I searched for the pressure at which the calculated maximum zone-centre phonon frequency without LO shift of WMo (Cmme) equals 287.28 cm⁻¹ within 0.80 cm⁻¹. All runs used EAM in LAMMPS. Only a fixed set of settings could be run, namely 0, 3, 6 and 12 GPa.

I began at 0 GPa, which gave 270.88 cm⁻¹. Since the first result, taken at the outermost setting, was too low, only one direction was left to explore. The next run used 3 GPa and returned 275.49 cm⁻¹. The last two runs, joined by a straight line, point to about 10.7 GPa. I therefore calculated at 12 GPa and obtained 287.63 cm⁻¹. This falls within the tolerance, and the search was complete.